In this example we had 13 elemental crystals and wanted to find one with a bulk modulus of 40 GPa, within 9 GPa. We calculated the bulk modulus with SevenNet-0 in SevenNet 0.13.0, one candidate at a time.

The mean nearest-neighbour distance of each candidate was already known from earlier calculations. We listed these values in the table below.

| candidate | structure | mean nearest-neighbour distance (Å) |
|---|---|---|
| Ti | bcc | 2.8163 |
| Pt | fcc | 2.8136 |
| Mn | fcc | 2.4808 |
| Na | bcc | 3.6415 |
| Ni | hcp | 2.4769 |
| Pd | fcc | 2.7968 |
| Rh | fcc | 2.7217 |
| Sn | diamond | 2.8764 |
| Mo | bcc | 2.7430 |
| Fe | fcc | 2.4708 |
| Al | fcc | 2.8552 |
| Li | bcc | 2.9689 |
| Fe | bcc | 2.4644 |

Among elemental crystals, a larger mean nearest-neighbour distance had mostly gone together with a lower bulk modulus in earlier results. This pattern helped us decide which candidate to try. The search started with Li. The calculation gave 18 GPa. Too low. We moved to a crystal with a smaller mean nearest-neighbour distance and chose Sn, at 2.8764 Å. Its result was 37 GPa. Its result fell within the tolerance of the target, and we ended the search after two runs.